The aim is to find which of 9 crystals that contain lead has an elastic constant C44 of 55.1 GPa, to within 2.0 GPa. The elastic constant C44 is calculated for one candidate at a time with PBEsol in VASP 6.6.1.

The candidates and their formation energy, as obtained in earlier calculations, are tabulated below.

| candidate | structure | formation energy (eV/atom) |
|---|---|---|
| Mg4SiPbO8 | F-43m | -2.3951 |
| CdPb2SeS2 | P-3m1 | -0.5185 |
| ZnPbS2 | R-3m | -0.4963 |
| CdPb3Te2Se2 | R3m | -0.4200 |
| SnPb4Se3S2 | R-3m | -0.5231 |
| Pb5Se4S | I4/mmm | -0.5378 |
| Sr2HfPbO6 | Fm-3m | -2.5958 |
| PtPb2 | fluorite | -0.1548 |
| LiGaPb2O6 | P-31m | -1.1962 |

Earlier results for crystals that contain lead show that those with a higher formation energy mostly have a lower elastic constant C44, and this guides the choice of candidates.

Pb5Se4S is taken first, and its elastic constant C44 is 17.7 GPa. Since the result is below the target, Mg4SiPbO8 is chosen next for its lower formation energy of -2.3951 eV/atom. Its result is 81.5 GPa. Since the result is above the target, LiGaPb2O6 is chosen next for its higher formation energy of -1.1962 eV/atom. Its result is 54.5 GPa. This meets the target of 55.1 GPa to within tolerance, and the search among the crystals ends.